For Bi2TeSe2 (single layer), we look for the biaxial strain in its plane that gives a maximum zone-centre phonon frequency without LO shift of 169.1 cm⁻¹ (within 0.9 cm⁻¹). Calculations with PBE in VASP will tell us. The available settings are -2, -1, 0, +1 and +2 %. No values in between can be computed here.

We start at 0 %. The result is 164.9 cm⁻¹. We are too low, and one point says nothing about the slope. Next we run at −1 %, and get 169.4 cm⁻¹. This is close enough to the target of 169.1 cm⁻¹. We stop here. For the exact target of 169.1 cm⁻¹, interpolation between the runs gives about −0.93 %.